The share of Cu replaced by Ag at which the longitudinal speed of sound of Cu2O (Pn-3m) reaches 3.52 km/s, within 0.06 km/s, was determined by calculations with MACE-MPA-0 in MACE 0.3.16. Only 0, 25, 50 and 100 % are available as settings for these runs.

The first run, at 50 %, gave 3.39 km/s. Too low a value was obtained, and one run does not show which way to go. A second run at 100 % gave 3.10 km/s. A linear estimate from the last two runs puts the target at about 28 %, so the nearest setting available, 25 %, was used next. It gave 3.53 km/s. The target of 3.52 km/s is met within the tolerance, so no further runs were needed.